Which of 11 crystals of space group Fm-3m has a mean nearest-neighbour distance of 2.7182 Å, within 0.0500 Å? We calculated the mean nearest-neighbour distance for one candidate at a time with PET-OMat-S in UPET.

The table lists the known mean atomic mass of every candidate.

| candidate | mean atomic mass (u) |
|---|---|
| Sr2MnWO6 | 51.00 |
| RbLiTa2O6 | 55.03 |
| ReWO6 | 58.26 |
| BiSb3 | 143.56 |
| MnZnF6 | 29.29 |
| CsRbCd2Br6 | 92.26 |
| La2TiRuO6 | 52.28 |
| InCu6Sn | 76.85 |
| Nd2AlFeO6 | 46.73 |
| Na3ScF6 | 22.79 |
| Sr2ZnWO6 | 52.05 |

Going by earlier results for crystals of space group Fm-3m, candidates with a higher mean atomic mass should mostly have a larger mean nearest-neighbour distance, so the choice is made on that basis.

1. First up is CsRbCd2Br6: its mean nearest-neighbour distance comes out at 3.0337 Å.
2. That is too high, so next is a crystal with a lower mean atomic mass: InCu6Sn, at 76.85 u. It gives 2.7308 Å.

This is the crystal sought, so the search ends here.